The task: find the biaxial strain in the (001) plane at which Ti2Ag (I4/mmm) has a c-axis phonon-limited resistivity at 300 K of 15.7 μΩ cm, within 0.2 μΩ cm. We use PBEsol in the unnamed code for each run. Pick from -1.5, 0, +1.5 and +3 %. Those are the only settings we can run.

At 0 %, the first run gives 18.8 μΩ cm.

The result is too high. To see which way to go, we need a second run. At +1.5 % we get 15.8 μΩ cm. The search ends here, after two runs, since this result meets the target within the tolerance.